The question was what biaxial strain in the (001) plane brings the volume per atom of SiGeAs2Cl2 (C2) to 30.93 Å³, give or take 0.03 Å³. I searched for the answer with PBE+D3 in CP2K. Of all the settings, only 0, +0.75, +1.5 and +2.25 % are open to me for runs.

At 0 %, the first result was 30.51 Å³.
The value so far was too low. Since stretching a crystal usually gives it more volume, I knew which side to go to, and the next run at +1.5 % gave 30.93 Å³.
This is close enough to 30.93 Å³, and the search ended with that run.